Sought is a crystal among 13 crystals of three elements whose transverse speed of sound is 6.160 km/s (within 0.100 km/s). Candidates are calculated one after the other with PET-OMAD-S, using UPET 0.3.1. For reference, volume per atom is listed below for all candidates, taken from calculations made earlier.

```
candidate  structure  volume per atom (Å³)
Zn4SeS3        P-43m                  20.0
GaIn4As5         R3m                  27.2
Na6CdBr8       Fm-3m                  27.7
Si5Ge7P16         P1                  20.0
CdPb3Se4       Pm-3m                  27.0
HfMoSi4         Cmme                  14.6
GaIn4N5         Imm2                  14.6
TaWC            P3m1                  12.9
MgZnCu6       P4/mmm                  12.3
GaB2Sb3         P3m1                  20.9
Si3GeO8         Cmmm                   8.2
TlBiSe2         R-3m                  28.6
ScAl3N4           Cm                  11.3
```

For crystals of three elements, earlier results indicate that the transverse speed of sound is mostly lower when the volume per atom is larger. This trend was applied when selecting candidates.

A first calculation for Zn4SeS3 yields 2.661 km/s. Since the value is too low, a smaller volume per atom is looked for. Si3GeO8 (8.2 Å³) is chosen and gives 6.226 km/s. This crystal matches the target of 6.160 km/s within the tolerance and is taken as the result of the search.